Which of these 15 crystals that contain iodine comes to a minimum direct gap of 0.77 eV, within 0.08 eV? Each is calculated in turn with HSE06 using VASP. The geometries come from an earlier relaxation with r2SCAN+D3(BJ).

The candidates and their known mean atomic masses are as follows.

```
candidate      structure  mean atomic mass (u)
CuI                 P3m1                 95.22
ZrI4               P-43m                119.76
SiI4               P-43m                107.14
MgI2            P4_2/nmc                 92.70
CdI2            P4_2/nmc                122.07
HgI2            P4_2/nmc                151.46
GeI4               P-43m                116.05
ZrTiI8                C2                115.43
CuI          zinc blende                 95.22
HgI               I4/mmm                163.75
SnI4               P-43m                125.26
Tl2Pt4Bi3I3           Cm                183.06
CuI                P-3m1                 95.22
CuTe2I            P2_1/c                111.41
ZnI2            P4_2/nmc                106.39
```

Earlier results for crystals that contain iodine show that those with a higher mean atomic mass mostly have a smaller minimum direct gap. This guides the choice among the candidates.

The calculation for CuI (P3m1), the first candidate, gives 2.94 eV.

The result is above the target. We turn to HgI, whose mean atomic mass is higher at 163.75 u, and obtain 2.62 eV.

The last value is too high. A higher mean atomic mass points to Tl2Pt4Bi3I3, at 183.06 u, which gives 0.78 eV.

That settles the search: this crystal is the one wanted.